For Sn2Se3S (P-3m1), the biaxial strain in the (0001) plane that gives a volume per atom of 25.716 Å³, within 0.030 Å³, is sought with r2SCAN+D3(BJ) calculations in VASP. The search is limited to runs at -1, -0.5, 0, +0.5 and +1 %.

A first calculation at 0 % yields 25.425 Å³. The value so far is too low. Since stretching a crystal usually gives it more volume, the next run uses +1 %, which gives 25.714 Å³. That is close enough to 25.716 Å³, within tolerance, so no further run is made.